The task is to determine the share of Se replaced by S that brings the lattice parameter b of Ge2TeSe (single layer) to 4.170 Å within 0.002 Å. All runs use PBEsol in GPAW. Calculations can be carried out for 0, 25, 50, 75 and 100 % only, and at no other setting.

Starting at 75 %, the calculation gives 4.202 Å. This is above the target. One run does not show which direction to go, so a second run is made at 100 %. It gives 4.220 Å. The last two runs, joined by a straight line, give an estimate of about 31 %. The next run is at 25 %, the nearest setting available, and gives 4.182 Å. By a linear estimate, the target lies at about 1 %. Running at the nearest available setting, 0 %, gives 4.171 Å. This is within tolerance of the target, and the search ends.